Which of 9 crystals that contain germanium has an effective electron mass of 0.118 mₑ, within 0.010 mₑ? The effective electron mass is calculated with optB88-vdW in VASP, one candidate at a time.

The table below lists the band gap for each candidate, as obtained in earlier calculations.

| candidate | structure | band gap (eV) |
|---|---|---|
| Si3Ge2 | R-3m | 0.6 |
| GeBi2Te4 | R-3m | 0.6 |
| GeCO4 | I-4 | 4.1 |
| GeBi3SbTe7 | P3m1 | 0.4 |
| GeSnSeS3 | Pm | 0.4 |
| SiGe2SnO8 | Immm | 1.7 |
| GeSb2Te4 | R-3m | 0.3 |
| GeSnS4 | P2/m | 0.7 |
| GeBi3SbS7 | P3m1 | 0.6 |

In earlier results for crystals that contain germanium, the effective electron mass is mostly larger where the band gap is larger. This was taken as a guide for the search among crystals that contain germanium. The search begins with GeCO4, which gives 0.642 mₑ. Too high. Next is GeSnS4, whose band gap is smaller (0.7 eV). Result: 0.501 mₑ. Above target, hence a candidate with a smaller band gap: GeSb2Te4 (band gap 0.3 eV) gives 0.123 mₑ. This result meets the target of 0.118 mₑ, so the crystal sought has been found, after three runs.